At which share of Nb replaced by Ta does the formation energy of Nb6HgSn (Pm-3) come to 0.0497 eV/atom, within 0.0070 eV/atom? This was determined from PBE calculations in GPAW 26.7.0. Within this study, runs can be made at 0, 33.3, 50, 83.3 and 100 % and at no other setting.

A first calculation at 83.3 % results in 0.0992 eV/atom.

This is too high. Since one run does not show which direction to take, a second run was made at 50 %, giving 0.0518 eV/atom.

The result agrees with the target of 0.0497 eV/atom within the tolerance, so the search stopped here.